**Search over pressure for a target Fermi velocity of AlAg (Cmmm)**

Which pressure gives AlAg (Cmmm) a Fermi velocity of 10.373 ×10⁵ m/s, within 0.020 ×10⁵ m/s? Runs with PBE in Quantum ESPRESSO settle it. Only 0, 2.5, 5 and 10 GPa are available as settings for the runs.

The run at 2.5 GPa comes first and returns 10.641 ×10⁵ m/s.
The value exceeds the target. To find the direction, a second run is made at 5 GPa. It gives 10.559 ×10⁵ m/s.
The linear estimate from the last two runs is about 10.7 GPa, so the next run is at 10 GPa, the closest available setting: 10.377 ×10⁵ m/s.
Done: 10 GPa gives 10.377 ×10⁵ m/s, within the tolerance.